The task is to find the share of Si replaced by Ge at which the volume per atom of W2MoSi6 (C222) reaches 13.234 Å³, within 0.080 Å³. PET-MAD-S 1.6 calculations in UPET 0.3.1 provide the answer. The available runs cover 0, 16.7, 50, 83.3 and 100 % and no settings in between.

The first run, at 100 %, gives 14.916 Å³.
The search opens at the extreme end of the range, and the result there is too high. That leaves settings on one side only. We run 50 % next and obtain 14.089 Å³.
That moves toward the target but falls short, so we continue to 16.7 % and get 13.529 Å³.
Progress is in the right direction but insufficient, so we push on to 0 %. This gives 13.270 Å³.
The result lies within the tolerance, which ends the search after four runs.

For reference, the table lists each run described above in order of execution.

\begin{tabular}{lr}
\hline
share replaced (\%) & volume per atom (Å³) \\
\hline
100 & 14.916 \\
50 & 14.089 \\
16.7 & 13.529 \\
0 & 13.270 \\
\hline
\end{tabular}